## Screening films with (11-20) faces for a target electron affinity

Target: an electron affinity of 4.095 eV, within 0.030 eV, among 13 films with (11-20) faces. Each candidate is calculated in turn with rev-vdW-DF2 in CP2K. All structures had been relaxed with PBEsol before these calculations.

Each candidate's band gap, as obtained in earlier calculations, is given in the table.

| candidate | crystal structure | film | band gap (eV) |
|---|---|---|---|
| ZnSnSbAs(11-20) | R3m | 4.3 Å | 0.652 |
| Al2SbAs(11-20) | P3m1 | 8.4 Å | 1.325 |
| CdHgTeSe(11-20) | R3m | 8.9 Å | 0.782 |
| Zn3Hg2S5(11-20) | R3m | 5.9 Å | 1.778 |
| Ga3AlN4(11-20) | P3m1 | 6.3 Å | 1.987 |
| SiGe3Sn2(11-20) | P3m1 | 6.3 Å, H-capped | 1.225 |
| Al2GaAs2P(11-20) | P3m1 | 4.0 Å | 1.898 |
| In5As2P3(11-20) | R3m | 8.4 Å | 1.059 |
| Cd2SeS(11-20) | R3m | 4.2 Å | 1.982 |
| Al2AsP(11-20) | R3m | 5.9 Å | 0.312 |
| Zn3CdHgS5(11-20) | R3m | 5.9 Å | 1.787 |
| Al3InSb3As(11-20) | R3m | 13.0 Å | 0.370 |
| MgSnN2(11-20) | P3m1 | 3.4 Å | 1.288 |

Earlier results for films with (11-20) faces show that those with a larger band gap mostly have a smaller electron affinity, which guides the choice.

1. Al2GaAs2P(11-20) comes first and gives 3.878 eV.
2. Too low, so we move to a smaller band gap: Zn3Hg2S5(11-20), with 1.778 eV, gives 4.330 eV.
3. The last two results, joined by a straight line, point to a band gap of about 1.840 eV. The nearest candidate left is Zn3CdHgS5(11-20) (1.787 eV), which gives 4.107 eV.

The result meets the target of 4.095 eV within tolerance, and the search ends with this crystal after three runs.